This search looks for a crystal with a lattice parameter a of 3.03 Å, within 0.02 Å, among 8 crystals of space group P4mm that contain rhodium. Each candidate in turn gets a PBE calculation in SIESTA 5.4.2. For all candidates, the mean atomic mass is available beforehand, as listed below.

```
candidate	mean atomic mass (u)
Al2CuRh	55
TiTaAlRh	90
Cu2PtRh	106
Al6CoRhRu4	61
PtRhIr2	171
Al3CuPtRh3	81
PtRhMo2	122
PtRhRu2	125
```

For crystals of space group P4mm that contain rhodium, earlier results indicate that the mean atomic mass and the lattice parameter a mostly move in opposite directions. The search therefore picks candidates by their mean atomic mass.

First, we calculate Cu2PtRh and obtain 2.74 Å.

To bring the result up toward the target, we choose a lower mean atomic mass: Al3CuPtRh3 with 81 u, giving 3.02 Å.

With this result, the crystal matches the target, and the search finishes.